# Locating the strain along [0001] under uniaxial stress at which WMoN2 (P-3m1) attains a given transverse strain

We sought the strain along [0001] under uniaxial stress at which the transverse strain of WMoN2 (P-3m1) reaches 0.159 % to within 0.030 %, using optB88-vdW calculations in SIESTA. Runs are available at -1, -0.5, +0.5 and +1 % and at no other settings.

We began at +1 %, which yielded -0.280 %.

The value obtained so far was too low. Since a crystal that is stretched in one direction usually shrinks across it, the next run used +0.5 %, which gave -0.143 %.

A linear estimate based on the last two runs places the target near -0.60 %. We therefore calculated at -0.5 %, the closest available setting, and obtained 0.150 %.

The result is within the tolerance, and no further runs were needed. In total the search took three runs.